The question is which biaxial strain in the (0001) plane brings the volume per atom of ZrHf2Ti2N5 (R3m) to 10.33 Å³, within 0.02 Å³. Calculations with LDA in the unnamed code answer it. The set of possible settings is limited to -1.5, -0.75, 0, +0.75 and +1.5 %.

Run one is at 0 %. It gives 10.43 Å³.

So far the result is too high. Since stretching a crystal usually gives it more volume, the next setting is -0.75 %. It gave 10.33 Å³. This is close enough to 10.33 Å³. The search is complete.